**Finding a crystal with a chosen effective electron mass among crystals that contain tellurium**

We calculate the effective electron mass of 12 crystals that contain tellurium one by one with PBEsol in SIESTA 5.4.2 until one reaches 0.144 mₑ within 0.010 mₑ. Earlier calculations give the minimum direct gap of each candidate, as the following table lists.

| candidate | minimum direct gap (eV) |
|---|---|
| Zn5Te4Se (I-4) | 1.25 |
| Na2YTe2F (Cmmm) | 1.19 |
| Mg5HgTe2Se3S (Cm) | 1.51 |
| Rb2Cu2TeSe (P4mm) | 0.47 |
| Mg2ZnCd2Te5 (R3m) | 1.22 |
| LiSbTe2 (R-3m) | 0.73 |
| Mg5Te4S (R3m) | 1.86 |
| ZnCdHgTe3 (Imm2) | 0.32 |
| Cd5Te4Se (I-4) | 0.68 |
| Mg2Zn3Te3Se2 (R3m) | 0.77 |
| Sc2Ag2TeSe3 (Fmm2) | 1.28 |
| PbTe (P6_3/mmc) | 1.06 |

The choice follows a trend from earlier results for crystals that contain tellurium: where the minimum direct gap is larger, the effective electron mass is mostly larger as well. The search starts at ZnCdHgTe3, whose effective electron mass is 0.030 mₑ. This is too low, so we turn to a crystal with a larger minimum direct gap: Rb2Cu2TeSe, with 0.47 eV, which gives 0.113 mₑ. A straight line through the last two results crosses the target at a minimum direct gap near 0.53 eV. We therefore calculate Cd5Te4Se, whose minimum direct gap of 0.68 eV is closest, and get 0.058 mₑ. For Cd5Te4Se, the result departs from the target despite the rule of thumb. The minimum direct gap alone does not determine the outcome. Since the result is too low, the next candidate has a larger minimum direct gap. We choose Mg2Zn3Te3Se2 (0.77 eV) and obtain 0.118 mₑ. The value falls short of the target, so we move to PbTe, whose minimum direct gap of 1.06 eV is larger. It gives 0.146 mₑ. The value lies within the tolerance, so this is the crystal in question and no further candidates need checking.